For MoSeS (P-6m2), we look for the biaxial strain in the (0001) plane at which the band gap comes to 0.47 eV, within 0.03 eV. Each run is a calculation with PBE in FLEUR. The crystal structures were relaxed beforehand with PBE+D3(BJ), a different method from the one used for these values. Calculations are available only at the following settings: -2, -1, 0, +1 and +2 %.

At 0 %, the first calculation gives 0.66 eV. This lies above the target. To learn which way the value moves, we add a run at -1 %, and it gives 0.78 eV.

From a straight line through the two most recent results, the target lies at about +1.6 %. So the next run is at +2 %, the nearest available setting. It gives 0.29 eV. If we draw a straight line through the last two results, it meets the target near +0.9 %. We run at +1 %, the closest setting available, and obtain 0.46 eV. The search therefore ends after four runs, since the result is within the tolerance.